I look for the share of Si replaced by Al that gives Co2NiPtSi4 (Pm) a lattice parameter a of 5.284 Å, within 0.007 Å. Method: PBEsol, run in CP2K. I have no settings other than 0, 6.25, 12.5 and 25 % to work with.

Starting point 12.5 %. Result: 5.210 Å. Below the target. To find the direction, I add a run at 6.25 %. It gives 5.184 Å.

A straight line through the last two runs reaches the target at about 30.3 %. The nearest setting available is 25 %, which gives 5.287 Å. That is within the tolerance, so I stop here.